### Which pressure gives Y4Sb2Te3 (P-43m) the wanted lattice parameter a

At what pressure does the lattice parameter a of Y4Sb2Te3 (P-43m) reach 6.868 Å, within 0.020 Å? Calculations with PBE in the unnamed code answer this. The choice of setting is limited to 0, 2, 4 and 8 GPa.

The search starts at 0 GPa. The result there is 7.176 Å. The value so far is too high. It is known that pressure usually shortens the lattice parameters. The next setting is therefore 4 GPa. It gives 6.877 Å. 4 GPa gives 6.877 Å, which matches 6.868 Å within the tolerance. The search used two runs.